Let us find, among 9 crystals that contain bromine, one whose minimum direct gap is 2.271 eV within 0.080 eV. We calculate the candidates one by one with PBEsol in GPAW with local orbitals. The atomic positions and cell shapes were taken from a relaxation with r2SCAN.

Each candidate's mean atomic mass is known in advance and listed here.

| candidate | mean atomic mass (u) |
|---|---|
| TlPbBr3 (R-3c) | 130 |
| RbYBr2Cl2 (R3m) | 68 |
| K2GeSnBr6 (Pm) | 75 |
| CsYBr2Cl2 (R3m) | 75 |
| TlPbBr3 (cubic perovskite) | 130 |
| Na2ZnBr4 (Pnma) | 62 |
| TlPbBr3 (I4/mcm) | 130 |
| KAs4BrO6 (P6/mmm) | 43 |
| TlPbBr3 (Pnma) | 130 |

For crystals that contain bromine, earlier results show the mean atomic mass and the minimum direct gap mostly moving in opposite directions, so a higher mean atomic mass suggests a smaller minimum direct gap. That guides our choice.

As a first try we take RbYBr2Cl2. The calculated minimum direct gap is 3.988 eV.

Too high a result points to a higher mean atomic mass, and TlPbBr3 (R-3c), at 130 u, is calculated next, yielding 2.302 eV.

That matches the target of 2.271 eV, so the search ends with this crystal.